Target: a volume per atom of 24.71 Å³, within 0.06 Å³, for Ba3SrSi8 (R32). Setting varied: biaxial strain in the (11-20) plane. Method: PBEsol in VASP. The accessible settings are limited to -1.6, -0.8, 0, +0.8 and +1.6 %.

Starting at -1.6 %, the value is 23.63 Å³. The current value is too low, and stretching a crystal usually gives it more volume. This points to 0 % as the next setting. It gives 24.17 Å³. A straight line through the last two runs reaches the target at about +1.60 %. The nearest available setting, +1.6 %, gives 24.73 Å³. The result lies close enough to 24.71 Å³, within the tolerance, and the search is complete.